Our task is to find the biaxial strain in the (100) plane at which Mg2Bi (Amm2) has a volume per atom of 25.71 Å³, within 0.05 Å³. We shall do this by running PBEsol calculations in VASP. Only the following settings are available for the runs: 0, +0.75, +1.5 and +2.25 %.

We begin at 0 %, which gives 25.16 Å³. So far the value is too low. Since stretching a crystal usually gives it more volume, the next setting to try is +0.75 %, which gives 25.38 Å³. The direction was right and the step too small, so we try +1.5 % next. It gives 25.61 Å³. The last step went the right way but not far enough, so we go further, to +2.25 %. This gives 25.84 Å³. The settings +1.5 % and +2.25 % are neighbours, and the target of 25.71 Å³ lies between their results, but neither result is within the tolerance. The closest is +1.5 %, with 25.61 Å³. A straight line between the two results would reach the target at about +1.83 %.